## Volume per atom of HfO2 (P4_2/nmc) tuned by strain along [001] under uniaxial stress

The question was at which strain along [001] under uniaxial stress the volume per atom of HfO2 (P4_2/nmc) came to 11.200 Å³, within 0.020 Å³. This was answered by r2SCAN calculations in VASP 6.6.1. Runs were possible only at 0, +1.5, +3 and +4.5 %.

Started at 0 %. Result: 10.934 Å³. The value so far was too low. Since stretching a crystal usually gives it more volume, the next run used +1.5 %, on the side this pointed to, and gave 11.065 Å³. A straight line through the last two runs reached the target at about +3.0 %. The nearest available setting was +3 %, which gave 11.197 Å³. The result lay within the tolerance, so the search stopped there.